# A search over share of V replaced by Nb for a target density of states near the Fermi level in TaVN2 (P-6)

This protocol describes a search for the share of V replaced by Nb at which the density of states near the Fermi level of TaVN2 (P-6) equals 0.20 states/eV per atom within 0.01 states/eV per atom. All runs use PBE in GPAW. For this question, only the settings 0, 33.3, 66.7 and 100 % are open to us in the runs.

The first run, at 100 %, gives 0.14 states/eV per atom.

We started at the edge of the range of settings, and the value obtained there falls short of the target. This leaves only one side open. The second step therefore takes 33.3 %, and the calculation returns 0.20 states/eV per atom. That is close enough to the target, and no further run is needed.